# CuPd (CsCl type): setting the volume per atom by pressure

For CuPd (CsCl type), we search for the pressure that gives a volume per atom of 12.053 Å³, with a tolerance of 0.050 Å³. The calculations use PET-OMAD-S in UPET. Calculations are limited to this set: 0, 4, 8, 12 and 16 GPa.

The first run, at 0 GPa, gives 12.985 Å³. The result so far is too high. Since pressure lowers the volume per atom, the next run uses 8 GPa, which gives 12.443 Å³.

Drawing a straight line through the last two results, the target lies near 13.8 GPa. The nearest available setting, 12 GPa, gives 12.220 Å³. A straight line through the last two runs reaches the target at about 15.0 GPa. The nearest setting available is 16 GPa, which gives 12.021 Å³. This value is close enough to the target, and we stop after four runs.